**A search over the strain along [100] under uniaxial stress for a given uniaxial stress of CoCu (C2/m)**

Task: find the strain along [100] under uniaxial stress that gave CoCu (C2/m) a uniaxial stress of 1.1 GPa, to within 0.2 GPa. The calculations were done with PBE in VASP 6.6.1. Runs could be carried out only at -1.6, -0.8, +0.8 and +1.6 %, so the search was restricted to these settings.

The search started with a run at −1.6 %, which gave −1.2 GPa. At this stage the value was too low. It is known that more stretching needs more tensile stress. The search therefore continued with −0.8 %, and the result was −0.8 GPa.

The last step went the right way but not far enough, so the next run was made further on, at +1.6 %. It gave 2.3 GPa. Drawing a straight line through the last two results, we estimated the target at about +0.67 %. We ran at +0.8 %, the nearest available setting, and obtained 1.2 GPa. The value was within the tolerance of the target, which ended the search.